### Which of the crystals that contain palladium has the wanted product of resistivity and mean free path

Using PBE in VASP 6.6.1, we calculate the product of resistivity and mean free path of 12 crystals that contain palladium one at a time until one lies within 0.20 ×10⁻¹⁶ Ω m² of 6.53 ×10⁻¹⁶ Ω m².

For each candidate the Fermi velocity is already known from previous calculations, as shown below.

```
candidate           mean Fermi velocity (×10⁵ m/s)
Fe2PdPt (P4mm)                                 3.6
FeCoPd2 (I-4m2)                                2.6
CoCuPd (P3m1)                                  3.1
ScInPd2 (Heusler)                              6.4
FePdRh2 (P4mm)                                 2.8
PdPt (P-3m1)                                   2.7
Co2NiPd (Pmmm)                                 2.6
LiPd2Sn (Heusler)                              8.5
ScPd3 (Cu3Au type)                             3.7
NiPd (P4/nmm)                                  2.7
CoPd (P4/mmm)                                  3.2
Ni2PdPt (P4/mmm)                               2.6
```

Within crystals that contain palladium, earlier results show that the product of resistivity and mean free path is mostly larger when the Fermi velocity is higher. Candidates are chosen with this in mind. We start with ScInPd2 and obtain a product of resistivity and mean free path of 10.11 ×10⁻¹⁶ Ω m². This is too high, so the next candidate has a lower Fermi velocity: CoPd, with 3.2 ×10⁵ m/s. It gives 6.52 ×10⁻¹⁶ Ω m². With this result the target of 6.53 ×10⁻¹⁶ Ω m² is met, and the search among the crystals is complete.